### Which biaxial strain in the (001) plane brings TiFe (CsCl type) to the wanted Fermi velocity?

Our target is a Fermi velocity of 4.41 ×10⁵ m/s for TiFe (CsCl type), within 0.04 ×10⁵ m/s. We vary the biaxial strain in the (001) plane and calculate each setting with PBEsol in VASP. At present the workflow accepts just the settings 0, +1.2, +2.4 and +3.6 %.

We start at 0 % and get 4.60 ×10⁵ m/s.

At the outermost setting the first run gives a value that is too high. The remaining candidates all lie on one side, and the next run, with +1.2 %, gives 4.42 ×10⁵ m/s. That meets the tolerance, and the search for 4.41 ×10⁵ m/s ends here.